For YSc3In2N6 (Cm), we look for the strain along [100] under uniaxial stress that gives a mean nearest-neighbour distance of 2.233 Å within 0.001 Å. Each run is a calculation with MACE-MPA-0 in MACE. Only the settings -2.25, -1.5, -0.75 and 0 % can be used in the calculations.

At 0 %, the calculation yields 2.247 Å. It is known that stretching a crystal usually moves its atoms apart. With the present value too high, the search therefore continues with −1.5 %, and the result is 2.233 Å. This agrees with the target of 2.233 Å within the tolerance, which concludes the search after two runs.